The aim is to find the share of Si replaced by Ga at which WSi2 (I4/mmm) has a distance to the site's neighbours of 2.6455 Å, to within 0.0006 Å. Calculations were carried out with PBEsol in VASP 6.6.1. The setting may take the values 0, 5.56, 10 and 25 % and no others.

The search begins at 25 %, where the result is 2.6473 Å. The value from the first run, taken at an end of the range, was too high. Since the search cannot go further in that direction, it proceeds to 5.56 %, where the value is 2.6388 Å.

With the target bracketed by 5.56 % and 25 %, a run at 10 %, between the two, gives 2.6441 Å. The results for 10 % and 25 %, which are neighbours among the available settings, lie on opposite sides of 2.6455 Å, and neither is within the tolerance. The closest result is that of 10 %, namely 2.6441 Å. Drawing a straight line between the two results, the target is met at about 16.6 %.